Using PBE+D3(BJ) in Quantum ESPRESSO 7.5, candidates from 8 crystals of space group P4/mmm are calculated in turn to find a density of states near the Fermi level of 0.176 states/eV per atom, within 0.010 states/eV per atom. Earlier calculations give the mean nearest-neighbour distance of every candidate:

```json
[
  {"candidate": "CaCuO2", "mean nearest-neighbour distance (Å)": 2.064},
  {"candidate": "HgSnF6", "mean nearest-neighbour distance (Å)": 2.053},
  {"candidate": "MgIn3", "mean nearest-neighbour distance (Å)": 3.171},
  {"candidate": "CuCl2", "mean nearest-neighbour distance (Å)": 2.244},
  {"candidate": "MgCuO2", "mean nearest-neighbour distance (Å)": 1.999},
  {"candidate": "HgGeF6", "mean nearest-neighbour distance (Å)": 1.946},
  {"candidate": "HgPbF6", "mean nearest-neighbour distance (Å)": 2.135},
  {"candidate": "HgSiF6", "mean nearest-neighbour distance (Å)": 1.872}
]
```

In crystals of space group P4/mmm, mean nearest-neighbour distance is a useful guide, since earlier results mostly pair a larger mean nearest-neighbour distance with a higher density of states near the Fermi level. A first calculation for HgSiF6 gives 0.088 states/eV per atom. Since the value is too low, CaCuO2 is tried next for its larger mean nearest-neighbour distance of 2.064 Å. It gives 0.180 states/eV per atom. Found after two runs: this crystal is within the tolerance of the target value.